This search looks for the biaxial strain in the (001) plane that gives Cd4HgS5 (Imm2) a volume per atom of 25.322 Å³ ± 0.009 Å³. The runs are made with PET-MAD-S 1.6+D3(BJ) in UPET. Runs are possible only at 0, +1, +2 and +3 %.

At 0 %, the first calculation gives 25.139 Å³.

So far the value is too low. It is known that stretching a crystal usually gives it more volume. This points to +2 % as the next setting. The result is 25.280 Å³.

A linear estimate from the last two runs puts the target at about +2.6 %. The closest setting on offer is +3 %. It gives 25.322 Å³.

This matches the target of 25.322 Å³ within the tolerance. The search stops here.